Among 16 crystals that contain aluminium, which one reaches a transverse speed of sound of 2.75 km/s within 0.10 km/s? The transverse speed of sound is calculated for a single candidate at a time, using PET-OMat-S in UPET.

The following table summarises what earlier calculations tell us about the mean nearest-neighbour distance of each candidate.

<table>
<tr><th>candidate</th><th>structure</th><th>mean nearest-neighbour distance (Å)</th></tr>
<tr><td>AlGa3Sb4</td><td>P-43m</td><td>2.69</td></tr>
<tr><td>La3Al</td><td>Cu3Au type</td><td>3.52</td></tr>
<tr><td>HfAlC2</td><td>P4/mmm</td><td>2.21</td></tr>
<tr><td>MnAlInCo</td><td>Imma</td><td>2.67</td></tr>
<tr><td>Al6Cu2Ru</td><td>P-3m1</td><td>2.51</td></tr>
<tr><td>Al2Co2Cu3</td><td>R3m</td><td>2.53</td></tr>
<tr><td>NaZn2AlTe4</td><td>I-42m</td><td>2.71</td></tr>
<tr><td>CaAlIn</td><td>Imma</td><td>3.09</td></tr>
<tr><td>AlGa3InAs4P</td><td>Cm</td><td>2.47</td></tr>
<tr><td>Al2Fe</td><td>I4/mmm</td><td>2.48</td></tr>
<tr><td>BeAl2SiAs4</td><td>I-42m</td><td>2.36</td></tr>
<tr><td>Al2NiCu2Rh3</td><td>Fmm2</td><td>2.58</td></tr>
<tr><td>Al5Rh4Ru</td><td>P4/m</td><td>2.58</td></tr>
<tr><td>Sc2AlN3</td><td>Imm2</td><td>1.99</td></tr>
<tr><td>AlInCoNi</td><td>I4/mmm</td><td>2.60</td></tr>
<tr><td>AlGa2PN2</td><td>P3m1</td><td>2.01</td></tr>
</table>

Earlier results for crystals that contain aluminium show that those with a larger mean nearest-neighbour distance mostly have a lower transverse speed of sound, and we use this to guide the choice. Starting with Al2NiCu2Rh3, we get 2.52 km/s. The value is too low. Al2Fe has a smaller mean nearest-neighbour distance, namely 2.48 Å, so it comes next, giving 4.51 km/s. The value is too high. Al2Co2Cu3 has a larger mean nearest-neighbour distance, namely 2.53 Å, so it comes next, giving 2.68 km/s. Its value matches the target of 2.75 km/s within the tolerance, so this is the crystal the search was meant to find.